Finding the biaxial strain in the (100) plane that sets the volume per atom of Nb2CN (Pmm2)

The question is at which biaxial strain in the (100) plane the volume per atom of Nb2CN (Pmm2) reaches 10.880 Å³, within 0.040 Å³. Calculations with r2SCAN in the unnamed code answer it. Runs are available only at -2, -1, 0, +1 and +2 %.

Run one is at 0 % and gives 11.181 Å³. So far the result is too high. Because stretching a crystal usually gives it more volume, the search moved to −2 %. That run gave 10.808 Å³. The runs at −2 % and 0 % lie on either side of the target. The next setting, −1 %, lies between them. The result is 10.993 Å³. The settings −2 % and −1 % are neighbours. The target of 10.880 Å³ lies between their results. Neither result is within the tolerance. The closer one is −2 %, with 10.808 Å³. A straight line between the two results reaches the target at about −1.6 %.